Goal: find the strain along [100] under uniaxial stress that brings the volume per atom of ThFe2Si2 (I4/mmm) to 15.341 Å³, give or take 0.010 Å³. Method: r2SCAN, code: the unnamed code. Calculations can be done at -3.6, -2.4, -1.2 and 0 %, and at no other setting.

Starting point: 0 %, which gives 15.555 Å³. Our last value was too high, and since stretching a crystal usually gives it more volume, we know where to look next. The run at -1.2 % gives 15.484 Å³. A straight line through the last two runs reaches the target at about -3.6 %. The nearest setting we can use is -3.6 %, and it gives 15.346 Å³. The result lies within the tolerance, and we stop the search at this point.